Finding the biaxial strain in the (001) plane that gives MnFeNi2 (I-4m2) a wanted Fermi velocity

The task: find the biaxial strain in the (001) plane at which MnFeNi2 (I-4m2) has a Fermi velocity of 2.300 ×10⁵ m/s, to within 0.020 ×10⁵ m/s. Each run is a PBE calculation in GPAW. The crystal structures were relaxed beforehand with another method, PBEsol. Keep in mind that runs can be done at 0, +1.2, +2.4 and +3.6 % and nowhere in between.

We start at 0 % and get 2.442 ×10⁵ m/s. The first result, taken at an end of the range, was too high. That leaves settings on one side only, so we go on with +1.2 %, which yields 2.341 ×10⁵ m/s.

Closer, but not there yet, so the next run goes on to +3.6 %: 2.167 ×10⁵ m/s. The results at +1.2 % and +3.6 % bracket the target. A run at +2.4 %, between the two, gives 2.247 ×10⁵ m/s. The target 2.300 ×10⁵ m/s falls between the results of the neighbouring settings +1.2 % and +2.4 %. Both are outside the tolerance, so no setting succeeds. The nearest is +1.2 % with 2.341 ×10⁵ m/s, and a line through both results crosses the target at roughly +1.7 %.

The table below lists all runs described above, in the order in which they were made.

```
strain (%)  mean Fermi velocity (×10⁵ m/s)
0                                    2.442
1.2                                  2.341
3.6                                  2.167
2.4                                  2.247
```